## Finding the right effective electron mass among crystals of three elements

Using VASP 6.6.1 with PBEsol, we calculate the effective electron mass of 11 crystals of three elements one at a time until one comes within 0.02 mₑ of 0.13 mₑ.

For reference, the following table lists the band gap of each candidate, taken from earlier calculations.

<table>
<tr><th>candidate</th><th>band gap (eV)</th></tr>
<tr><td>Al2GeSe (I-42d)</td><td>1.1</td></tr>
<tr><td>CaHfO3 (P4mm)</td><td>3.6</td></tr>
<tr><td>LuNiP (half-Heusler)</td><td>0.5</td></tr>
<tr><td>Zn2GeO4 (spinel)</td><td>1.4</td></tr>
<tr><td>GePb2Te3 (P3m1)</td><td>0.4</td></tr>
<tr><td>Ca4Sb2O (I4/mmm)</td><td>0.8</td></tr>
<tr><td>ScIn3O6 (P-3m1)</td><td>1.2</td></tr>
<tr><td>Ga2In3P5 (C2)</td><td>1.0</td></tr>
<tr><td>Al4AsP3 (P3m1)</td><td>1.5</td></tr>
<tr><td>GaIn3O6 (R32)</td><td>1.3</td></tr>
<tr><td>Zn4HgTe5 (R3m)</td><td>0.4</td></tr>
</table>

Earlier results for crystals of three elements show that those with a larger band gap mostly have a larger effective electron mass, which helps guide the choice here.

1. First up is Ca4Sb2O, which gives 0.20 mₑ.
2. That is too high, so we turn to a crystal with a smaller band gap: GePb2Te3, whose band gap is 0.4 eV. It gives 0.13 mₑ.

So this crystal is the one sought, found in two runs.